We seek, among 8 crystals of space group P-3m1 that contain fluorine, a crystal with a bulk modulus of 22.0 GPa to within 0.2 GPa. Each candidate is calculated in turn with PBE, using VASP 6.6.1. As a starting point, the following table lists the mean nearest-neighbour distance for each candidate, as known from earlier calculations.

| candidate | mean nearest-neighbour distance (Å) |
|---|---|
| Rb2SnF6 | 2.232 |
| Cs2TiF6 | 2.188 |
| Cs2SnF6 | 2.283 |
| YSc2F9 | 2.047 |
| K2SnF6 | 2.192 |
| Tl2SnF6 | 2.227 |
| TiTl2F6 | 2.151 |
| Rb2LiFeF6 | 2.188 |

Earlier results for crystals of space group P-3m1 that contain fluorine show that those with a larger mean nearest-neighbour distance mostly have a lower bulk modulus. This guides the choice among the candidates.

We begin with K2SnF6, for which the calculation gives 24.4 GPa. Being too high, this points towards a larger mean nearest-neighbour distance. The candidate Tl2SnF6, with a mean nearest-neighbour distance of 2.227 Å, gives 24.3 GPa. To bring the result down, a crystal with a larger mean nearest-neighbour distance is chosen, namely Rb2SnF6 at 2.232 Å, and it yields 22.0 GPa. This meets the target 22.0 GPa within the tolerance, and the search among the crystals concludes after three runs.